Which share of Al replaced by Pb gives Al4As3P (Pmm2) the lattice parameter a we want?

At which share of Al replaced by Pb does the lattice parameter a of Al4As3P (Pmm2) reach 4.006 Å, to within 0.003 Å? Calculations with r2SCAN in VASP 6.6.1 can answer that. Not every setting is open to calculation. Runs can be carried out at 0, 6.25, 12.5 and 25 % only.

Starting at 25 %, the calculation gives 4.042 Å. With the first run at a limit of the range and its value too high, the remaining candidates all lie on one side. Trying 6.25 % next gives 4.007 Å. Close enough: the search is complete.